### Finding a crystal with a given elastic constant C11 among crystals that contain lead

We searched 10 crystals that contain lead for one with an elastic constant C11 of 38.7 GPa, within 9.0 GPa, computing the elastic constant C11 of each candidate in turn with AM05 in VASP. The volume per atom of every candidate is available from earlier calculations and is collected here.

| candidate | structure | volume per atom (Å³) |
|---|---|---|
| Cd2PbSe2S | P-3m1 | 23.5 |
| ZnWPb2O6 | Fm-3m | 12.6 |
| Sr2TiPbO6 | P4/mmm | 13.7 |
| CsPbI3 | cubic perovskite | 50.7 |
| LiPd2Pb | Heusler | 16.2 |
| FeRu2Pb | Heusler | 15.0 |
| PbS | wurtzite | 31.8 |
| Mg2Pb | antifluorite | 27.1 |
| PbS | rock salt | 26.0 |
| SrPbO3 | cubic perovskite | 15.5 |

For crystals that contain lead, earlier results show a lower elastic constant C11 mostly where the volume per atom is larger, so this trend guides the search. Starting with ZnWPb2O6, we obtain 214.5 GPa. The result exceeds the target, so the next choice was PbS (wurtzite), with its larger volume per atom of 31.8 Å³. It gives 56.2 GPa. Since the result is too high, we chose CsPbI3, whose volume per atom is larger at 50.7 Å³, and obtained 37.8 GPa. The result falls within the tolerance, so this is the crystal the search was looking for.